This search goes through 13 crystals of space group P4/mmm to find one with a density of 10.374 g/cm³, within 0.400 g/cm³. The density is calculated with PBE in VASP, one candidate at a time.

We already know the mean atomic mass of all candidates. It is listed below.

```
candidate	mean atomic mass (u)
Mn2NiAu	91.4
TiAlNi6	53.4
Sr3HfTi2O9	45.4
CsLaNb2O7	51.8
NiIr	125.5
AlCoBi2O6	60.0
Al2FeBi3O9	58.7
CdNiO2	50.8
MnFe2Pt3	125.3
DyY2ClO4	55.0
Sr2MnOsO6	51.6
CdCuPb2O4	81.8
Li2ClF	17.1
```

Earlier results for crystals of space group P4/mmm show that those with a higher mean atomic mass mostly have a higher density. We can use this to guide the choice. The first candidate is Al2FeBi3O9, and its density comes out as 8.807 g/cm³. This is too low, so a crystal with a higher mean atomic mass is taken next: CdCuPb2O4, with 81.8 u. It gives 7.878 g/cm³. Here CdCuPb2O4 breaks the rule of thumb, since its result lies further from the target. This shows that mean atomic mass is not everything, so we keep searching. Because the result is too low, we choose MnFe2Pt3, whose mean atomic mass of 125.3 u is higher. Its result is 14.535 g/cm³. From the last two results, a linear estimate points to a mean atomic mass of roughly 98.1 u. We try Mn2NiAu, whose mean atomic mass of 91.4 u is nearest, and obtain 10.472 g/cm³. Here we have found the crystal we wanted, after four runs.